This memo tracks a search on MgCd2Se2S (Imm2). The biaxial strain in the (001) plane is varied until the volume per atom is 25.811 Å³ within 0.030 Å³. All runs use PET-OMAD-S in UPET. We can run at -3.6, -2.4, -1.2 and 0 % and at no other setting.

Run 1 at -3.6 % gives 25.594 Å³. Current result: too low. From physics, stretching a crystal usually gives it more volume. So the search moves to -1.2 %. Result: 26.025 Å³. A linear estimate puts the target near -2.4 %. The run at -2.4 %, the nearest available, gives 25.825 Å³. This is within the tolerance. The search ends after three runs.

All runs are listed below in the order they were made.

| strain (%) | volume per atom (Å³) |
|---|---|
| -3.6 | 25.594 |
| -1.2 | 26.025 |
| -2.4 | 25.825 |